Among 12 crystals of space group R-3 that contain oxygen, I looked for a minimum direct gap of 3.260 eV to within 0.090 eV, calculating one candidate at a time with LDA in FLEUR MaX-R8.1. Before these calculations, I had relaxed the crystal structures with PBEsol. The table gives the mean atomic mass of each candidate, which I knew beforehand:

```
candidate  mean atomic mass (u)
MgSnO3                    38.20
La2TiPbO6                 62.89
Li2TaNbO6                 38.37
GaInO3                    46.51
CaSnO3                    41.36
MgTiO3                    24.03
Sc2O3                     27.58
Li2TaSbO6                 41.26
Li8SnO6                   18.01
SiSn3O8                   42.68
Al6WO12                   28.30
Ba2BiSbO6                 70.14
```

Earlier results for crystals of space group R-3 that contain oxygen show that those with a higher mean atomic mass mostly have a smaller minimum direct gap, and I used this to guide my choice.

1. I began with Ba2BiSbO6 and got 2.695 eV.
2. That is too low, so next comes a crystal with a lower mean atomic mass: La2TiPbO6, with 62.89 u. It gives 2.075 eV.
3. Against the rule of thumb, the result for La2TiPbO6 drifted away from the target. The mean atomic mass alone does not decide, and I went on. Falling short of the target, I turned to a crystal with a lower mean atomic mass, Li2TaSbO6 at 41.26 u. It gives 3.397 eV.
4. Drawing a straight line through the last two results, I expect the target near a mean atomic mass of 43.50 u. The closest candidate left is SiSn3O8, at 42.68 u, which gives 1.336 eV.
5. The value is too low, so the next candidate has a lower mean atomic mass: CaSnO3, at 41.36 u, giving 3.297 eV.

This is the crystal I was looking for, and the search ends after five runs.